Runs with PBEsol in the unnamed plane-wave code search for the biaxial strain in the plane normal to [001] that brings the pressure of ZnS (wurtzite) to -1.78 GPa, within 0.10 GPa. Runs are possible only at +0.6, +1.2, +1.8, +2.4 and +3 %.

Starting at +3 % yields -2.87 GPa.

The value so far is too low. Since stretching a crystal lowers the pressure in it, the next setting is +2.4 %. It gives -2.34 GPa.

Drawing a straight line through the last two results puts the target at about +1.77 %. The run at +1.8 %, the nearest setting, gives -1.79 GPa.

Close enough to -1.78 GPa. The search stops after three runs.